The strain normal to the plane of Si5Sn (I-4m2) was to be brought to -1.7 %, within 0.3 %, by choice of the biaxial strain in the (001) plane. The runs used GFN1-xTB in tblite. Only the settings -3, -1.5, +1.5 and +3 % were available for the runs.

The search began at -3 %, which gave 3.1 %.

Because a crystal that is stretched in a plane usually gets thinner across it and the value so far was too high, the setting -1.5 % was tried next. It gave 1.6 %.

From the last two runs, a linear estimate pointed to about +1.8 %. At +1.5 %, the nearest setting available, the result was -1.6 %.

The result fell within the tolerance, and no further runs were needed.

All runs described above are listed below in the order in which they were made.

```json
[
  {"strain (%)": -3, "normal strain (%)": 3.1},
  {"strain (%)": -1.5, "normal strain (%)": 1.6},
  {"strain (%)": 1.5, "normal strain (%)": -1.6}
]
```